Target: an effective hole mass of 2.5 mₑ, within 0.2 mₑ, among 10 crystals of three elements. Candidates are calculated sequentially with AM05 in SIESTA. Before these calculations, all structures had been relaxed with r2SCAN.

The candidates and their minimum direct gap, as found in earlier calculations, are as follows.

```
candidate  structure  minimum direct gap (eV)
ZnGeP2         I-42d                      1.4
SnSiO4          P2_1                      2.6
HfTi3O8         C2/m                      1.9
WSnO4          P2_13                      3.6
BaTiO3          I4/m                      2.8
In2Ge3O6      I4/mmm                      1.0
LaScO3          P3m1                      3.7
In2Sn3O6      I4/mmm                      0.3
Ba3SeS2        P-3m1                      2.5
WPbO4          P2_13                      4.4
```

The search draws on a trend seen in earlier results for crystals of three elements, where a larger minimum direct gap mostly comes with a larger effective hole mass. The search starts with In2Ge3O6. Its effective hole mass comes out at 1.1 mₑ. The last result is short of the target, so the search moves to HfTi3O8, which has a larger minimum direct gap (1.9 eV). It returns 2.5 mₑ. This is the crystal the search was looking for, so it ends here.